## Screening crystals that contain titanium for a target mean nearest-neighbour distance

Which of 10 crystals that contain titanium has a mean nearest-neighbour distance of 2.6330 Å, to within 0.0200 Å? The mean nearest-neighbour distance is calculated with r2SCAN in GPAW 26.7.0, one candidate at a time.

The known mean atomic masses of the candidates are these.

```
candidate,structure,mean atomic mass (u)
La2HfTiO7,Imma,56
MgTiAl2O6,P4/mmm,22
BaTi2PbO6,P4/mmm,54
TiTaCo3Ru3,P4mm,89
Ti5Se2S2,C2/m,51
Ti3Co3Si2Ge,P-6,50
Ti2TaVSi4Ge4,C222,61
TiTa2Nb2Ru5,P4/mmm,110
BaTi2PbO6,Amm2,54
TiTaNb2Ir8,R3m,163
```

In earlier results for crystals that contain titanium, those with a higher mean atomic mass have mostly had a larger mean nearest-neighbour distance, so we choose candidates with this in mind. The first candidate is Ti5Se2S2, whose mean nearest-neighbour distance comes out at 2.5067 Å. To bring the value up, we move to Ti2TaVSi4Ge4, whose mean atomic mass of 61 u is higher. Its result is 2.5515 Å. A straight line through the last two results puts the target at a mean atomic mass of about 79 u. Of the candidates left, TiTaCo3Ru3 (89 u) comes nearest, and it gives 2.5769 Å. A linear estimate from the last two results points to a mean atomic mass of roughly 151 u. Among those not yet tried, TiTaNb2Ir8 lies nearest with 163 u, and we obtain 2.6362 Å. This is the crystal we were looking for, so the search ends here.